The biaxial strain in the (0001) plane that gives AlGa2As2P (P3m1) a chosen volume per atom

At which biaxial strain in the (0001) plane does the volume per atom of AlGa2As2P (P3m1) reach 22.360 Å³? A deviation of 0.040 Å³ is allowed. The runs use PBE in the unnamed plane-wave code. The settings at which a calculation may be performed are restricted to -1, -0.5, 0, +0.5 and +1 %.

Start at 0 %. The result is 22.684 Å³.

So far the result was too high. It is known that stretching a crystal usually gives it more volume. That pointed to -1 % as the next setting. The run gave 22.332 Å³.

This is within the tolerance. The search ends here.

Between the runs, the value 22.360 Å³ is reached at roughly -0.920 %. This comes from interpolation.